Among 12 films that contain selenium, the crystal with an ionisation energy of 5.374 eV, within 0.060 eV, was searched for by calculating candidates individually with PBEsol in VASP.

Earlier calculations provide the mean nearest-neighbour distance of each candidate. These are collected in the following table.

| candidate | crystal structure | film | mean nearest-neighbour distance (Å) |
|---|---|---|---|
| MgSe(110) | zinc blende | 6.3 Å | 2.5180 |
| Zn3SeS2(11-20) | R3m | 3.9 Å | 2.2632 |
| BeSe(110) | zinc blende | 9.1 Å | 2.1830 |
| HgSe(110) | zinc blende | 8.7 Å | 2.5934 |
| Cu2GeSe3(010) | Cc | 17.6 Å | 2.3670 |
| ZnIn2Se4(101) | I-42m | 10.2 Å | 2.4702 |
| SnPb4Te4Se(11-20) | R3m | 6.8 Å | 2.8932 |
| ZnCdSe2(010) | Cm | 4.1 Å | 2.4216 |
| MgCd2HgSe4(010) | Cm | 8.6 Å | 2.5691 |
| SnPb2TeSe2(010) | Imm2 | 6.2 Å | 2.8321 |
| GaAgSe2(110) | I-42d | 4.2 Å | 2.3933 |
| YInTeSe(11-20) | R3m | 4.2 Å | 2.8342 |

Earlier data for films that contain selenium suggest that the mean nearest-neighbour distance and the ionisation energy vary in opposite directions: where the mean nearest-neighbour distance is larger, the ionisation energy is mostly lower. The choice of candidates followed this pattern.

For the first candidate, Zn3SeS2(11-20), the calculation gave 6.126 eV. With the result above the target, the search moved to MgSe(110), whose mean nearest-neighbour distance is larger at 2.5180 Å, and obtained 5.965 eV. The result lies above the target. The next candidate, SnPb2TeSe2(010), has a larger mean nearest-neighbour distance (2.8321 Å) and gave 4.222 eV. Fitting a straight line to the last two results suggests a mean nearest-neighbour distance of roughly 2.6245 Å. HgSe(110), at 2.5934 Å, is the closest of the candidates left and gave 5.288 eV. Joining the last two results by a straight line gives a mean nearest-neighbour distance of approximately 2.5741 Å for the target. The candidate nearest to this, MgCd2HgSe4(010) (2.5691 Å), returned 5.787 eV. On the basis of the results obtained so far and the rule that guided the search, the sought crystal should have a mean nearest-neighbour distance between 2.5691 Å and 2.5934 Å. None of the untried candidates falls within this range. The closest value found was that of HgSe(110), at 5.288 eV.